A wanted volume per atom for Re7Mo3 (P3m1): finding the right pressure

For Re7Mo3 (P3m1), a volume per atom of 14.960 Å³ is wanted, with a tolerance of 0.030 Å³. The pressure is changed from run to run, and the volume per atom is calculated each time with SevenNet-l3i5 in SevenNet 0.13.0. For this question, the settings at which runs can be carried out are 0, 2.5, 5, 7.5 and 10 GPa, and no others.

The search is started at 5 GPa, where 15.217 Å³ is obtained.

So far the result is too high. It is known that pressure lowers the volume per atom. Accordingly, 7.5 GPa is tried next, and 15.088 Å³ is obtained.

By a linear estimate through the last two points, about 10.0 GPa would be needed. The run is therefore made at 10 GPa, the nearest available setting, and gives 14.968 Å³.

The required accuracy has been reached, and the search is finished with three runs.